Target: a density of 12.851 g/cm³ for TaMoN (P4/nmm), within 0.009 g/cm³. Variable: strain along [100] under uniaxial stress. Method: PBE in VASP 6.6.1. Only the settings -1.6, -0.8, 0, +0.8 and +1.6 % are accessible to the calculations.

Run 1 is made at 0 %. Result: 12.870 g/cm³. The current value is too high. Since stretching a crystal usually lowers its density, the next run moves to +1.6 %, which gives 12.779 g/cm³. The results at 0 % and +1.6 % bracket the target. The next run, at +0.8 %, gives 12.824 g/cm³. Between 0 % and +0.8 % there is no further setting, and the target of 12.851 g/cm³ lies between their two results. Neither result is within the tolerance. The best available result is 12.870 g/cm³ for 0 %. A straight line through both results crosses 12.851 g/cm³ at about +0.33 %.

All runs are collected in the following table in chronological order.

```json
[
  {"strain (%)": 0, "density (g/cm³)": 12.870},
  {"strain (%)": 1.6, "density (g/cm³)": 12.779},
  {"strain (%)": 0.8, "density (g/cm³)": 12.824}
]
```